## Finding the pressure that gives KH (rock salt) a chosen bulk modulus

At which pressure does the bulk modulus of KH (rock salt) reach 32 GPa, within 2 GPa? Calculations with PBEsol in Quantum ESPRESSO 7.5 answer this. Calculations are available only at the following settings: 0, 1.5, 3 and 6 GPa.

We start at 0 GPa and obtain 15 GPa.

Since the first run already sat at one end of the range of settings and its value was too low, the remaining candidates all lie on one side of it. Of these, 1.5 GPa comes next, and it gives 21 GPa.

From a straight line through the two most recent results, the target lies at about 4.2 GPa. So the next run is at 3 GPa, the nearest available setting. It gives 26 GPa.

A linear estimate from the last two runs puts the target at about 4.8 GPa. The nearest setting we can use is 6 GPa, and it gives 36 GPa.

The search ends without a matching setting. Between 3 GPa and 6 GPa, which lie next to each other, the result passes through 32 GPa, but neither of them comes within the tolerance. Of the two, 6 GPa is closer, with 36 GPa. Interpolating linearly, the target would be reached at about 4.8 GPa.